### Search among films that contain hafnium for a target ionisation energy

A search was made among 10 films that contain hafnium for an ionisation energy of 3.912 eV, within 0.200 eV, with each candidate calculated in turn using r2SCAN in the unnamed plane-wave code. The atomic positions and cell shapes were taken from an earlier relaxation with PBEsol. Previously calculated values of the band gap for the candidates were as follows.

```
candidate,crystal structure,film,band gap (eV)
HfTiSe4(010),Pc,19.4 Å,0.453
HfO2(001),–,"10 Å, O at the surface",4.185
HfGeO4(001),I4_1/a,10.5 Å,4.426
HfSiO4(100),Pmn2_1,4.5 Å,3.498
HfTiCo2Sb2(11-20),R3m,8.4 Å,0.278
Hf2SO3(001),–,"10 Å, S at the surface",3.099
Hf3As2S3(10-10),P-62m,6.2 Å,0.173
HfSe2(001),P2_1/c,16.2 Å,1.159
Hf2VSi3C6(11-20),–,"10 Å, V at the surface",0.563
HfVO4(100),P2_1,4.8 Å,0.793
```

Among films that contain hafnium, a larger band gap had been found mostly to go with a higher ionisation energy in earlier results. The search made use of this trend.

Starting with HfVO4(100), the calculation gave 5.718 eV. The value lay above the target, so the search moved to a smaller band gap. For Hf3As2S3(10-10), with 0.173 eV, the calculation gave 3.601 eV. A linear estimate based on the last two results gave a band gap of about 0.264 eV. The candidate HfTiCo2Sb2(11-20), with 0.278 eV, was closest and resulted in 4.268 eV. The search, which comprised three runs in total, did not produce the wanted crystal. Its guiding rule and the results obtained up to that point required a band gap from 0.173 eV to 0.278 eV, and no remaining candidate met this condition. The nearest result, 3.601 eV, belonged to Hf3As2S3(10-10).